### Selecting from crystals that contain calcium by effective electron mass

The task is to find, among 11 crystals that contain calcium, one whose effective electron mass is 0.22 mₑ within 0.02 mₑ. Calculations use LAK in VASP, one crystal at a time. Before these calculations, each structure was relaxed with PBE. For each candidate, the minimum direct gap from earlier calculations is as follows.

| candidate | structure | minimum direct gap (eV) |
|---|---|---|
| CaY2S4 | spinel | 3.16 |
| Ca2PbCl6 | P-3m1 | 4.76 |
| CaIn2Se4 | I-42m | 1.75 |
| Ba2CaHf3O9 | Amm2 | 4.62 |
| Ca2PbBr6 | P-3m1 | 4.04 |
| Ca2PbF6 | P-3m1 | 5.53 |
| CaZr2PbO6 | P4/mmm | 3.42 |
| CaSn2PbO6 | Amm2 | 3.16 |
| Ca3Ti2SnO9 | Amm2 | 3.57 |
| Ca2ZrSnO6 | Amm2 | 3.75 |
| Ba2CaSn3O9 | Amm2 | 2.04 |

Guide for crystals that contain calcium, from earlier results: a larger minimum direct gap mostly comes with a larger effective electron mass. For Ca2PbCl6, the first candidate, the result is 0.83 mₑ. That is too high, so a crystal with a smaller minimum direct gap is next: Ba2CaSn3O9, at 2.04 eV. It gives 0.21 mₑ. With this result the search is complete: this crystal meets 0.22 mₑ.